The search is among 14 crystals that contain aluminium. The target is a Young's modulus of 179.8 GPa, within 7.0 GPa. Calculations are made singly, with PBE in VASP 6.6.1.

Earlier work provides formation energy for each candidate, as listed in the following table.

\begin{tabular}{lr}
\hline
candidate & formation energy (eV/atom) \\
\hline
Al4Ni3Cu (Im-3m) & -0.557 \\
Al2Cu (antifluorite) & -0.180 \\
Ga3AlAs4 (P3m1) & -0.371 \\
ScAlO3 (R3c) & -3.234 \\
Sc3AlN4 (Pm-3m) & -1.621 \\
NbAlRu2 (P4/mmm) & -0.583 \\
YAlGaN3 (Cm) & -1.104 \\
Al3In2SbAs4 (R3m) & -0.302 \\
YScAlInN4 (P2/m) & -1.017 \\
YScAlGaN4 (P2/m) & -0.995 \\
AlGaO3 (C2/m) & -2.408 \\
Al4AsP3 (R3m) & -0.588 \\
AlInP2 (R3m) & -0.402 \\
Al2CS (R3m) & -0.476 \\
\hline
\end{tabular}

For crystals that contain aluminium, earlier results indicate that a higher formation energy mostly goes with a lower Young's modulus. The candidates are chosen with this in mind.

The search begins with Al2Cu. It gives 136.7 GPa. The result is too low. A lower formation energy is therefore sought. Al4AsP3 is chosen (-0.588 eV/atom), and it gives 113.8 GPa. For Al4AsP3, the value moved the wrong way. The formation energy is therefore not the only factor. The search goes on. Since we fell short, we look for a lower formation energy. YAlGaN3, at -1.104 eV/atom, gives 175.0 GPa. The crystal sought has therefore been found.